A search of crystals that contain yttrium for a chosen formation energy

This entry searches 14 crystals that contain yttrium for one whose formation energy is -1.737 eV/atom to within 0.080 eV/atom. Candidates are calculated one after another with PBEsol, using GPAW. Earlier calculations have already provided the mean nearest-neighbour distance of every candidate, summarised in the table that follows.

| candidate | mean nearest-neighbour distance (Å) |
|---|---|
| YPt4B (P6/mmm) | 2.43 |
| YVPb2O6 (Amm2) | 1.98 |
| Y3Si2I (P-3m1) | 2.88 |
| Ca2Y2Sb2C (P-6m2) | 2.74 |
| YNb (Cm) | 2.87 |
| Y2PdPtBi2 (R3m) | 2.86 |
| YAlSe3 (Imma) | 2.59 |
| LiY2MgNi (Cmmm) | 2.77 |
| YAgTeS (R3m) | 2.79 |
| YAgSO (Pmm2) | 2.29 |
| YOs4P12 (Im-3) | 2.36 |
| YVO4 (I4_1/a) | 1.83 |
| CaY4CdSe8 (F-43m) | 2.74 |
| Y2Pt2SbAs (R3m) | 2.75 |

Earlier results for crystals that contain yttrium show that those with a larger mean nearest-neighbour distance mostly have a higher formation energy, and this guides the choice of candidates.

1. The first candidate is YAlSe3, with a calculated formation energy of -1.210 eV/atom.
2. That is too high, so a crystal with a smaller mean nearest-neighbour distance is chosen next: YOs4P12, whose mean nearest-neighbour distance is 2.36 Å. It gives -0.658 eV/atom.
3. With YOs4P12 the value went the wrong way, despite what the mean nearest-neighbour distance suggested, so more than the mean nearest-neighbour distance is at work here. Further candidates follow. To bring the result down, a crystal with a smaller mean nearest-neighbour distance is needed, and YVPb2O6, with a mean nearest-neighbour distance of 1.98 Å, gives -2.207 eV/atom.
4. The value is too low, which points to a larger mean nearest-neighbour distance. The next choice, YAgSO at 2.29 Å, yields -1.676 eV/atom.

This meets the target of -1.737 eV/atom within the tolerance, so this crystal is the match, after four runs.